The aim is to find, among 12 crystals that contain bismuth, one whose elastic constant C12 equals 27 GPa within 4 GPa. Candidates are calculated one at a time with SevenNet-l3i5, using SevenNet 0.13.0.

Values of mean nearest-neighbour distance for all candidates, known from earlier calculations, are collected in the table below.

| candidate | structure | mean nearest-neighbour distance (Å) |
|---|---|---|
| ScRuBi2O6 | R3 | 2.140 |
| Ba2ScBiO6 | P4/mmm | 2.279 |
| KBiF6 | P4_2/mcm | 2.122 |
| Zr6BiSb | P-6m2 | 3.114 |
| CuBiO3 | R-3c | 1.944 |
| Li2NbBiO6 | P4/m | 2.099 |
| Li2NbBiO6 | R3 | 2.056 |
| LaTiBiO6 | P312 | 2.063 |
| Ba6GaBiO2 | P4/mmm | 2.988 |
| In4BiAsP2 | R3m | 2.651 |
| AlIn3Bi4 | P-43m | 2.882 |
| Li2NbBiS6 | R-3 | 2.495 |

Among crystals that contain bismuth, a larger mean nearest-neighbour distance mostly goes with a lower elastic constant C12, according to earlier results. The search uses this trend. We start with Li2NbBiO6 (P4/m), which gives 105 GPa. Since the result exceeds the target, the next candidate has a larger mean nearest-neighbour distance. This is AlIn3Bi4 (2.882 Å), which gives 29 GPa. This matches the target of 27 GPa, so the search ends with this crystal.